This section determines the pressure at which the lattice parameter b of ZrHf3O8 (Cmmm) reaches 10.10 Å, within 0.01 Å. The answer is obtained from r2SCAN calculations in VASP 6.6.1. The available runs are restricted to the settings 0, 5, 10 and 15 GPa.

The initial run is made at 15 GPa and gives 9.93 Å.

The last value was too low. Because pressure usually shortens the lattice parameters, the search continued at 5 GPa, where the value is 10.04 Å.

A linear estimate from the last two runs places the target near -0.5 GPa. The closest setting available, 0 GPa, yields 10.10 Å.

This meets the target within the tolerance, and the search is concluded.

The runs described above are listed below in the order in which they were performed.

| pressure (GPa) | b (Å) |
|---|---|
| 15 | 9.93 |
| 5 | 10.04 |
| 0 | 10.10 |